The aim is to find, among 14 crystals of three elements, a crystal whose band gap is 0.8 eV within 0.1 eV. We calculate one candidate after another, using PBE+D3(BJ) in Quantum ESPRESSO 7.5. The calculations start from structures that had already been relaxed with PBEsol.

The mean atomic mass of each candidate is already known and is listed below.

```
candidate,structure,mean atomic mass (u)
KIO3,R3m,43
AlInP2,R3m,51
Hg3Se2S,Imm2,132
SiGeO4,Cmmm,27
Cd2HgTe3,I-4m2,135
Zn3SnO4,Imm2,47
Ga3In2Sb5,R3m,105
In4Ag3Bi,Pm,124
In3Ag5S4,Cm,84
Si3Ge3N8,R3,30
Cd5Se2S3,R3m,82
Zn7Se3S4,R3m,59
Cd3HgTe4,P3m1,131
GaIn4P5,Imm2,68
```

Within crystals of three elements, earlier results show the mean atomic masses and band gaps mostly moving in opposite directions, with a higher mean atomic mass usually meaning a smaller band gap. This is what guides our choice. Cd3HgTe4 goes first, with a band gap of 0.2 eV. That is too low, so next comes a crystal with a lower mean atomic mass: Ga3In2Sb5, whose mean atomic mass is 105 u. It gives 0.0 eV. The rule of thumb fails for Ga3In2Sb5, whose result lies further from the target. So the mean atomic mass is not all that counts. We continue. To bring the result up, we choose Cd5Se2S3, whose mean atomic mass is lower at 82 u. The calculation gives 0.7 eV. So this is the crystal in question, and no further candidates need to be checked.